Out of 17 crystals of space group Cm that contain tin, I looked for one with a longitudinal speed of sound of 6.8 km/s, within 0.2 km/s. Each candidate was calculated in turn using PBEsol in the unnamed code.

For each of the candidates, the volume per atom is known from previous calculations. These values are given below.

```
candidate,volume per atom (Å³)
ZnAg2SnSe3S,24.7
Si2Sn,24.3
Ge3Sn3Te3SeS2,25.5
Sc2GeSnO7,13.3
Ge2SnTe2Se,26.2
Si8SnC3,15.5
Cu2HgSnTeSeS2,23.6
Si4GeSn2C5,13.6
GeSn2TeSe3,26.2
CaCu2SnSe3S,24.2
Si9GeSn2,22.4
Sn4Se5S3,25.2
Ge3Sn3Te3Se2S,26.0
Sc2SiSnO7,12.8
WSnO5,12.7
Si7Ge4Sn,21.9
Si9Ge2Sn,21.5
```

The choice of candidates was guided by earlier results for crystals of space group Cm that contain tin, in which a larger volume per atom is mostly accompanied by a lower longitudinal speed of sound.

For the first candidate, Cu2HgSnTeSeS2, the longitudinal speed of sound is 3.8 km/s.

The value is below the target, so the next candidate has a smaller volume per atom. This is Si4GeSn2C5 (13.6 Å³), which gives 7.5 km/s.

A linear estimate based on the last two results suggests a volume per atom of about 15.5 Å³. Of the remaining crystals, Si8SnC3 (15.5 Å³) lies nearest to this, and its result is 8.4 km/s.

Contrary to the rule of thumb, Si8SnC3 is further from the target, so other factors besides the volume per atom must play a part. The search continues. Since the result is too high, I moved to Si7Ge4Sn, whose volume per atom is larger at 21.9 Å³, and this gives 6.2 km/s.

Based on a straight line through the last two results, the volume per atom needed is about 20.2 Å³. The closest remaining candidate is Si9Ge2Sn (21.5 Å³), giving 6.9 km/s.

This is within the tolerance, so this crystal is the one that was being looked for.